### Crystals of the WC type: selection by Debye temperature

Which of 10 crystals of the WC type has a Debye temperature of 538.87 K, within 10.00 K? To answer this, the Debye temperature is calculated for one candidate at a time with PET-OMAD-S in UPET 0.3.1.

The following table lists the volume per atom of each candidate, known from earlier calculations.

```
candidate  volume per atom (Å³)
IrRu                      13.65
YNb                       22.56
LiPd                      13.48
ZrTe                      23.40
InP                       21.08
TiSe                      16.47
MoP                       14.07
MoC                       10.17
CuPt                      13.40
TaN                       10.63
```

Previous results show a trend within crystals of the WC type: a larger volume per atom mostly goes with a lower Debye temperature. The search uses this to choose. First in line is IrRu. Its calculated Debye temperature is 457.80 K. Since the result falls short of the target, the next candidate is TaN, with a smaller volume per atom of 10.63 Å³. Its result is 543.37 K. That crystal meets the target of 538.87 K, and the search stops here.